Which of 13 crystals that contain bismuth has an effective electron mass of 0.45 mₑ, within 0.02 mₑ? To answer this, the effective electron mass was calculated one candidate at a time using PBE in SIESTA 5.4.2.

The band gap of each candidate is already known from earlier calculations and is listed in the table below.

```
candidate   structure  band gap (eV)
ScBiN2           C2/m            0.4
SrPbBi4O8        Amm2            0.9
K6BiSbO8           P2            0.8
BiSbTe3        Pmc2_1            0.4
Mn2BiBr         P-6m2            0.4
ScBiO3             Cm            2.3
YBiH2O4            Pm            2.6
GaBiO3           R-3c            2.3
ScBiO3            R32            2.2
Y2BiSbO7         Imma            2.6
Al6BiSbAs4       C222            0.8
Na3CaBiSe4      P-43m            1.8
TaPb2BiO6        Amm2            1.7
```

Among crystals that contain bismuth, previous results suggest that when the band gap is larger, the effective electron mass is mostly larger too, so this relation was used to select candidates. I started with ScBiO3 (R32), and its effective electron mass comes out as 2.50 mₑ. The value is above the target, so the search moves to a candidate with a smaller band gap. This is BiSbTe3, whose band gap is 0.4 eV, and it gives 0.26 mₑ. The value is below the target, so the search moves to a candidate with a larger band gap. This is Al6BiSbAs4, whose band gap is 0.8 eV, and it gives 0.08 mₑ. This does not fit the rule of thumb, since the result for Al6BiSbAs4 is further from the target, which means that more than the band gap is involved, and the search continues. Because the last result is too low, TaPb2BiO6 was taken next, as its band gap of 1.7 eV is larger, and the calculation gives 0.55 mₑ. As this is too high, a crystal with a smaller band gap was needed, so SrPbBi4O8 (band gap of 0.9 eV) came next and gave 0.46 mₑ. This meets the target: SrPbBi4O8 gives 0.46 mₑ, after five runs in total.